# Which strain along [11-20] under uniaxial stress gives GaAs (wurtzite) the density I want

At which strain along [11-20] under uniaxial stress does the density of GaAs (wurtzite) reach 4.908 g/cm³, within 0.005 g/cm³? I answered this with PBE calculations in GPAW 26.7.0. Runs are possible at 0, +1.2, +2.4 and +3.6 % and at no other settings.

I started at +1.2 %, which gives 4.975 g/cm³. The result so far is too high. Since stretching a crystal usually lowers its density, I moved to +2.4 %, which gives 4.940 g/cm³. A straight line through the last two runs reaches the target at about +3.5 %. The nearest setting available is +3.6 %, which gives 4.908 g/cm³. This lies within the tolerance, which ends the search after three runs.

Here are all the runs described above, in the order I made them.

```
strain (%)	density (g/cm³)
1.2	4.975
2.4	4.940
3.6	4.908
```